The band gap across crystals of space group P1: a search for a set value

Which of 9 crystals of space group P1 has a band gap of 3.873 eV, within 0.200 eV, is determined by calculating the band gap of one candidate at a time with r2SCAN+rVV10 in VASP. Structural relaxation preceded the calculations and was carried out with PBE. Known values of the mean atomic mass are available for all candidates and are given in the following table.

| candidate | mean atomic mass (u) |
|---|---|
| Hf3WO8 | 70.6 |
| HfSi2SnO8 | 40.1 |
| SiGeSn2O8 | 38.8 |
| ZnBe10CdO12 | 19.2 |
| Al2Ga2Se3S3 | 52.7 |
| Al2GaInN4 | 36.8 |
| NaAgBi2P4Se12 | 81.0 |
| Nb4AsP3 | 67.4 |
| Mg4SiGe2SnN8 | 31.3 |

Within crystals of space group P1, earlier results associate a higher mean atomic mass mostly with a smaller band gap, which guides the choice.

The first candidate is Al2GaInN4, with a calculated band gap of 2.215 eV. Since the value falls short of the target, the search moves to a lower mean atomic mass and takes ZnBe10CdO12 (19.2 u). Its result is 3.779 eV. With this result the target of 3.873 eV is met within the tolerance, and the search among the crystals ends here.